## The density of crystals of three elements compared with a target value

Using r2SCAN in the unnamed code, we calculate the density of 11 crystals of three elements one by one until one reaches 4.910 g/cm³, within 0.200 g/cm³. Before the search begins, the mean atomic mass is already available for every candidate, as shown below.

```
candidate          mean atomic mass (u)
AlInTe2 (R-3m)                    99.25
NaYS2 (R-3m)                      44.00
ZrTiO4 (I4_1/a)                   33.85
Y2Si2O7 (P2_1/m)                  31.45
SrPb3O4 (I4mm)                    96.65
In2Sn2O7 (Fd-3m)                  52.64
AgSiPb (P6_3/mmc)                114.38
Ti3N2O3 (Cmcm)                    27.45
HoRu2Ge2 (I4/mmm)                102.47
Lu3AlO6 (R-3)                     64.79
BaPt4O8 (R-3m)                    80.43
```

To choose among the candidates, we use what earlier results for crystals of three elements show: a higher mean atomic mass mostly comes with a higher density. We begin with AgSiPb. Its density comes out as 8.729 g/cm³. Since the result lies above the target, we turn to a crystal with a lower mean atomic mass. This is Lu3AlO6, at 64.79 u, and it gives 8.709 g/cm³. That is too high, so the next candidate has a lower mean atomic mass: Ti3N2O3, with 27.45 u. It gives 3.990 g/cm³. A straight line through the last two results puts the target at a mean atomic mass of about 34.73 u. Of the candidates left, ZrTiO4 comes nearest (33.85 u), and it gives 5.226 g/cm³. Joining the last two results by a straight line, the target falls at a mean atomic mass of roughly 32.21 u. Among those left, Y2Si2O7 with 31.45 u is nearest, and its result is 4.064 g/cm³. The search stops here without a result. Applied to the results so far, the rule used in this search narrows the mean atomic mass of the wanted crystal to the interval from 31.45 u to 33.85 u. No untried candidate lies in that interval. The closest computed value is 5.226 g/cm³, which is that of ZrTiO4.